# Finding the biaxial strain in the (110) plane that gives RuSn2 (I4/mcm) a specified volume per atom

The task is to find the biaxial strain in the (110) plane at which the volume per atom of RuSn2 (I4/mcm) reaches 19.225 Å³, within 0.050 Å³. This is answered by calculations with PBEsol in VASP 6.6.1. The settings for which runs can be made are limited to -2, -1, 0, +1 and +2 %. Values between or beyond these cannot be calculated.

A first run is made at +2 %. It gives 19.709 Å³. It is known that stretching a crystal usually gives it more volume. As the value so far is too high, the next setting lies on the side this indicates, and the run at +1 % gives 19.472 Å³.

A straight line through the last two runs reaches the target at about 0.0 %. The nearest available setting is 0 %, which gives 19.230 Å³. This lies within the tolerance of the target value, and no further runs are needed.